At which shear strain between [001] and [010] does the mean nearest-neighbour distance of SnSiO4 (Cmmm) come to 1.8538 Å, within 0.0010 Å? This is determined by calculations with rev-vdW-DF2 in CP2K 2026.2. Calculations are restricted to the settings 0, +2.25, +4.5 and +6.75 %.

A first run at +4.5 % gives a value of 1.8395 Å.

Since the value is too low and one run does not show the trend, the next run is at +6.75 %. Result: 1.8331 Å.

A straight line through the two latest points meets the target near −0.5 %, so 0 % is chosen. Result: 1.8534 Å.

The search ends here, since the result is close enough to the target. Total: three runs.

For reference, the following table gives every run made so far, in chronological order.

| strain (%) | mean nearest-neighbour distance (Å) |
|---|---|
| 4.5 | 1.8395 |
| 6.75 | 1.8331 |
| 0 | 1.8534 |